At what biaxial strain in the (001) plane does the minimum direct gap of LiInO2 (P4/nmm) come to 2.594 eV, within 0.005 eV? This is settled by calculations with G0W0@PBEsol in VASP. Before these calculations, the structures were relaxed with PBE+D3(BJ). Runs could be performed at -1.5, -0.75, 0, +0.75 and +1.5 % and at no other settings.

The initial run at −0.75 % yields 2.622 eV. This is too high, and a single run does not show which way to go, so a second run is made at −1.5 %. It gives 2.593 eV. This meets the target: at −1.5 % the value is 2.593 eV, after two runs in all. Interpolation between the runs puts exactly 2.594 eV at about −1.474 %.